At what shear strain between [110] and [001] does ZnTe (zinc blende) reach a minimum direct gap of 2.182 eV, within 0.009 eV? Calculations with HSE06 in VASP can answer that, as follows. Before these calculations, the structures had been relaxed with a different method, r2SCAN. Runs can be set up at 0, +1.5, +3 and +4.5 %, but not at any setting other than these.

At 0 % the result is 2.232 eV. At an end of the range, the first value was too high. There is nothing further out to try, so the search steps inward to +3 %, where the value is 2.122 eV. A straight line through the last two runs reaches the target at about +1.4 %. The nearest available setting is +1.5 %, which gives 2.179 eV. That is within tolerance of the target, so the search stops here.